ZnHgS2 (P3m1): adjusting biaxial strain in the (0001) plane to reach a set maximum zone-centre phonon frequency without LO shift

This search aimed to find the biaxial strain in the (0001) plane that brings the maximum zone-centre phonon frequency without LO shift of ZnHgS2 (P3m1) to 342.61 cm⁻¹, within 0.80 cm⁻¹. All runs used PBEsol in GPAW. Runs were only possible at -3.6, -2.4, -1.2 and 0 %.

The first run, at 0 %, gave 326.82 cm⁻¹. After the first run at the end of the range gave too low a value, the only settings left were on one side of it. We ran −1.2 % next. The result was 331.78 cm⁻¹. A linear estimate from the last two runs gave about −3.8 %. At −3.6 %, the nearest available setting, the result was 342.36 cm⁻¹. That result met the target of 342.61 cm⁻¹, and no further runs were made.